Which pressure gives TaAlCo (Cmmm) a volume per atom of 14.01 Å³, within 0.02 Å³? To find out, we ran PBE calculations in SIESTA 5.4.2 at several settings. The available settings for this search are 0, 1.5, 3 and 4.5 GPa, so the answer has to be taken from these alone.

Starting at 0 GPa, we obtain 14.35 Å³.

Because pressure lowers the volume per atom, a result that is too high tells us which side of the range to try next. We therefore choose 1.5 GPa and obtain 14.23 Å³.

From a straight line through the latest two values, the target falls at roughly 4.3 GPa. Running the nearest setting, 4.5 GPa, gives 14.01 Å³.

This lies within the tolerance, which completes the search.